Screening crystals of four elements by formation energy

We calculate the formation energy of 14 crystals of four elements with PBEsol in Quantum ESPRESSO, one candidate at a time, until one comes within 0.0500 eV/atom of -0.3549 eV/atom. To guide the choice, here is the known mean atomic mass of each candidate.

| candidate | structure | mean atomic mass (u) |
|---|---|---|
| AlGa4Sb2As3 | R3m | 77.4 |
| YSc3Ga2N6 | Cm | 37.3 |
| BiCN2F | Cmcm | 53.6 |
| Na2Mg2CS | P4mm | 23.1 |
| ZrAsN2Cl | I-4m2 | 45.9 |
| Na3AlGeSe | Ima2 | 41.3 |
| K2TaNbO6 | Pmm2 | 44.8 |
| AlIn2SbAs4 | P3m1 | 84.8 |
| AlIn5SbAs5 | Pm | 91.5 |
| MgCdSeS | P3m1 | 61.9 |
| Na4Au2TeC | Amm2 | 78.2 |
| TiAl2RuW | I4mm | 77.3 |
| Mg4TeSe2S | Pm | 51.9 |
| Zr2ZnCuSi4 | P-4m2 | 53.0 |

The search draws on a trend seen in earlier results for crystals of four elements: a higher mean atomic mass mostly comes with a higher formation energy.

1. First up is Na3AlGeSe. The calculation gives a formation energy of -0.4503 eV/atom.
2. We need to go up, so we try K2TaNbO6, whose mean atomic mass of 44.8 u is higher. The calculation gives -2.6835 eV/atom.
3. The result for K2TaNbO6 moved away from the target, against the rule of thumb, so mean atomic mass is clearly not the only thing that matters. We need to go up, so we try AlIn2SbAs4, whose mean atomic mass of 84.8 u is higher. The calculation gives -0.0513 eV/atom.
4. From the last two results, a linear estimate gives a mean atomic mass of about 80.2 u. Na4Au2TeC, at 78.2 u, is the closest remaining candidate, and the calculation gives -0.0124 eV/atom.
5. For Na4Au2TeC, the value went the wrong way despite the rule of thumb. The mean atomic mass does not tell the whole story. We need to come down, so we try MgCdSeS, whose mean atomic mass of 61.9 u is lower. The calculation gives -0.9359 eV/atom.
6. Drawing a straight line through the two latest results, we expect the target near a mean atomic mass of 72.2 u. The closest remaining candidate is TiAl2RuW (77.3 u), which gives -0.3202 eV/atom.

This is the crystal we were looking for, and the search ends here.